### A search over pressure for a chosen density of AgCNO (P2_1/m)

This search concerned the pressure needed for AgCNO (P2_1/m) to reach a density of 4.725 g/cm³, within 0.040 g/cm³. The density was calculated with SevenNet-l3i5+D3(BJ), using SevenNet. Runs could be performed only at 0, 1.5, 3 and 4.5 GPa.

A first run was made at 0 GPa and gave 4.336 g/cm³. The result up to this point had been too low. As pressure raises the density, 1.5 GPa lay on the side that should correct this, and it gave 4.607 g/cm³. The result had moved towards the target but fell short, and the next run, at 4.5 GPa, gave 4.939 g/cm³. A linear estimate from the last two runs put the target at about 2.6 GPa, so the next run was made at the nearest available setting, 3 GPa. It gave 4.790 g/cm³. No setting met the tolerance. The neighbouring settings 1.5 GPa and 3 GPa bracketed the target of 4.725 g/cm³, and the nearer result came from 3 GPa, at 4.790 g/cm³. Linear interpolation between them placed the target at about 2.5 GPa.